# A crystal with the wanted formation energy, picked from crystals of space group I4/mmm

Which of these 11 crystals of space group I4/mmm has a formation energy of -1.3884 eV/atom, give or take 0.0800 eV/atom? We work through them one by one with PBEsol runs in Quantum ESPRESSO 7.5.

The mean atomic mass of each candidate is already known:

```
candidate      mean atomic mass (u)
Al2Mo                            50
Mn4Pt5                          133
MnCo2NiPd12                      94
Rb4SrMgZn2F12                    41
Cs3Rb2I3Br2                     111
ZrPb2O4                          81
Zr3Hf2S10                        63
Ti4NbN5                          35
SrCo2As2                         71
AgW4                            169
TaNiGe2                          96
```

In earlier results for crystals of space group I4/mmm, those with a higher mean atomic mass mostly showed a higher formation energy. So we lean on the mean atomic mass when choosing.

1. Starting with SrCo2As2: -0.6046 eV/atom.
2. Since the value exceeds the target, the next candidate is Rb4SrMgZn2F12, whose mean atomic mass is lower at 41 u. Its result is -2.9389 eV/atom.
3. From a straight line through the last two results, we'd want a mean atomic mass near 61 u. Zr3Hf2S10 comes nearest (63 u) and gives -1.3426 eV/atom.

That matches -1.3884 eV/atom within the tolerance, so this is our crystal.